### Finding the number of layers for a target band gap in WSeS (P-3m1)

The goal is the number of layers at which WSeS (P-3m1) has a band gap of 2.93 eV, to within 0.05 eV. Runs use PBE0@PBE in GPAW. The crystal structures were relaxed beforehand with PBE+D3(BJ). Only the settings 1, 2, 3 and 5 layers are available for runs.

At 3 layers, the calculation gives 2.01 eV.

Too low, but one run alone gives no direction. A second run at 1 layer gives 2.96 eV.

This is within the tolerance, so the search ends.